**Lattice parameter a of Zn2TeSe (P3m1) as a function of share of Zn replaced by Al**

At what share of Zn replaced by Al does the lattice parameter a of Zn2TeSe (P3m1) come to 4.2263 Å, to within 0.0050 Å? I looked for it with PBE, run in GPAW. I can only run it at 0, 5.56, 12.5 and 25 %.

I started at 12.5 %. That gives 4.2391 Å. This is too high. I needed a second point to see the direction. At 25 % I get 4.3307 Å.

The result moved away from the target. The next run, at 5.56 % on the other side, gives 4.2277 Å. That result meets the target within the tolerance. No further runs are needed.